## Searching crystals that contain lanthanum for a given maximum zone-centre phonon frequency without LO shift

Among 16 crystals that contain lanthanum, I looked for one with a maximum zone-centre phonon frequency without LO shift of 648.4 cm⁻¹ to within 20.0 cm⁻¹, running SevenNet-0 in SevenNet on one candidate after the other. Earlier calculations already provide the volume per atom of all candidates:

```
candidate   structure  volume per atom (Å³)
La2ZrCuS6       Fm-3m                  22.0
CaLaTiAlO6      F-43m                  11.4
LaLuAl2O6      P4/mmm                  10.5
La2ScAlO6        C2/m                  12.3
LaYNi2O6       P4/mmm                  11.1
La2LuScO6          Pm                  14.7
LaLuO3           P3m1                  14.8
LaNbSn2O6      P4/mmm                  16.4
CaLa2Cu2O6     I4/mmm                  13.1
LaTaSiGeO8      I-4m2                  12.6
Sr2LaTaO6      P4/mmm                  16.2
KLaCd2O4       P4/mmm                  16.8
La2AsN         P4/nmm                  24.8
La2TeS2         P-3m1                  30.5
La4SiO8          C2/m                  16.6
LaGaO3           R-3c                  12.2
```

For crystals that contain lanthanum, earlier results link a larger volume per atom to a lower maximum zone-centre phonon frequency without LO shift in most cases. This is used to pick the next candidate. I started with KLaCd2O4 and got a maximum zone-centre phonon frequency without LO shift of 474.5 cm⁻¹. To bring the value up, the next candidate has a smaller volume per atom: CaLaTiAlO6 (11.4 Å³). The result is 818.5 cm⁻¹. Drawing a straight line through the last two results gives a volume per atom of roughly 14.1 Å³. The closest remaining match is La2LuScO6 at 14.7 Å³, with a result of 564.7 cm⁻¹. A linear estimate from the last two points places the target near a volume per atom of 13.6 Å³. The nearest candidate left is CaLa2Cu2O6 (13.1 Å³), which gives 599.0 cm⁻¹. The last result lies below the target. Going to a smaller volume per atom, the choice is LaGaO3 with 12.2 Å³, giving 653.4 cm⁻¹. The value is acceptably close to 648.4 cm⁻¹, which makes this crystal the answer.